For SnSeS (Cm), the strain along [010] under uniaxial stress is sought at which the density comes to 5.309 g/cm³, with a tolerance of 0.004 g/cm³. Each run is a PBE+D3(BJ) calculation in VASP 6.6.1. Calculations are available only at -2, -1, 0, +1 and +2 %.

The search starts at +2 %, where the result is 5.248 g/cm³.

So far the value is too low. It is known that stretching a crystal usually lowers its density. The next run accordingly used 0 % and obtained 5.285 g/cm³.

A straight line through the last two runs reaches the target at about -1.3 %. The nearest available setting is -1 %, which gives 5.308 g/cm³.

This lies within the tolerance, and the search ends after three runs.